To find the biaxial strain in the (001) plane that brings the minimum direct gap of CuBSe2 (I-42d) to 2.190 eV (tolerance 0.020 eV), we ran a series of r2SCAN calculations in VASP. Within this study, runs can be made at -4.5, -3, -1.5 and 0 % and at no other setting.

A first calculation at -3 % results in 2.021 eV. Being too low, the result alone does not indicate the way to go, so we tried -4.5 % next and obtained 2.179 eV. With 2.179 eV at -4.5 %, the search ends after two runs.